Choice of biaxial strain in the (0001) plane for a target mean nearest-neighbour distance in Bi3Te2Se (P3m1)

We look for the biaxial strain in the (0001) plane at which Bi3Te2Se (P3m1) has a mean nearest-neighbour distance of 3.0338 Å, within 0.0008 Å. The runs use PET-OMat-S+D3(BJ) in UPET 0.3.1. The calculations are restricted to the settings -1, -0.5, 0, +0.5 and +1 %.

First run: 0 %, result 3.0322 Å.

With the value too low, the next setting is chosen on the side indicated by physics: stretching a crystal usually moves its atoms apart. This gives +0.5 %, with the result 3.0361 Å.

The search ends without a match. The neighbouring settings 0 % and +0.5 % give results on either side of 3.0338 Å, and both lie outside the tolerance. The nearer of the two is 0 % (3.0322 Å). Linear interpolation places the target at about +0.21 %.